### Tuning the mean nearest-neighbour distance of AlP (zinc blende) by strain along [110] under uniaxial stress

The question is which strain along [110] under uniaxial stress gives AlP (zinc blende) a mean nearest-neighbour distance of 2.354 Å, within 0.001 Å. Runs at several settings with r2SCAN+D3(BJ) in GPAW 26.7.0 answer it. For reference, the available settings are -4.5, -3, -1.5 and 0 %, and no others.

Starting at −3 %, the calculation gives 2.344 Å.

The value so far is too low. Since stretching a crystal usually moves its atoms apart, the next run moves to 0 %, which gives 2.364 Å.

A linear estimate based on the two most recent runs points to about −1.5 %. Running at the nearest setting, −1.5 %, gives 2.354 Å.

This lies within the tolerance, so the search ends after three runs.